## Selecting a crystal from the crystals that contain carbon by its Young's modulus

Among 10 crystals that contain carbon, we searched for one with a Young's modulus of 175 GPa, within 10 GPa, calculating one candidate at a time with MACE at the MACE-MPA-0 level.

The formation energy of each candidate is known from earlier calculations and is listed in the following table.

| candidate | structure | formation energy (eV/atom) |
|---|---|---|
| Hf3C2N | I4/mmm | -1.35 |
| Si2GePb2C3 | Fmm2 | 0.60 |
| Si4GeC5 | P3m1 | -0.13 |
| Nb5SiC6 | P31m | -0.21 |
| Al6P2C3 | R-3m | -0.20 |
| Hf4NbAlC6 | C2 | -0.66 |
| TaNb3V2C3 | Cm | -0.50 |
| ZnFe6HgC2 | Fm-3m | 0.12 |
| Si12Sn3C | P3m1 | 0.17 |
| Zr2NbSiC4 | P3m1 | -0.02 |

The choice among the candidates is guided by earlier results for crystals that contain carbon, in which a higher formation energy mostly came with a lower Young's modulus.

For the first candidate, Zr2NbSiC4, the calculation gives 93 GPa.

The value lies below the target, and the next candidate, Nb5SiC6, has a lower formation energy of -0.21 eV/atom. It yields 179 GPa.

Since this lies within the tolerance, this crystal is the one that was looked for, and two runs were needed in all.